Target: a density of 2.405 g/cm³ for NaCl (rock salt), within 0.010 g/cm³. To get there, the pressure is changed and each run is calculated in GPAW with PBE. Runs can be done only at 0, 1, 2, 3 and 4 GPa.

Beginning with 0 GPa, the value comes out at 2.120 g/cm³. Current value too low. As pressure raises the density, 2 GPa is the setting to try now. It gives 2.273 g/cm³. Drawing a straight line through the two latest results points to roughly 3.7 GPa. At 4 GPa, the nearest setting, the value is 2.398 g/cm³. Close enough to 2.405 g/cm³. Stopped after three runs.